Task: find the pressure at which Mo (bcc) has a product of resistivity and mean free path of 5.50 ×10⁻¹⁶ Ω m² (tolerance 0.03 ×10⁻¹⁶ Ω m²). Calculations are run with PBEsol in Elk. Calculations can be carried out at 0, 5, 10 and 15 GPa and at no other settings.

The search begins at 0 GPa, which gives 5.86 ×10⁻¹⁶ Ω m².
With the first value too high and the first setting already at the edge of the range, all remaining candidates lie on one side. The run at 10 GPa followed, giving 5.58 ×10⁻¹⁶ Ω m².
A straight line through the last two runs reaches the target at about 12.9 GPa. The nearest available setting, 15 GPa, gives 5.45 ×10⁻¹⁶ Ω m².
Neither 10 GPa nor 15 GPa gives a result within the tolerance, although the target of 5.50 ×10⁻¹⁶ Ω m² lies between their results and no setting exists between the two. Closest result: 5.45 ×10⁻¹⁶ Ω m², for 15 GPa. The target would be reached at about 13.1 GPa on a straight line between the two results.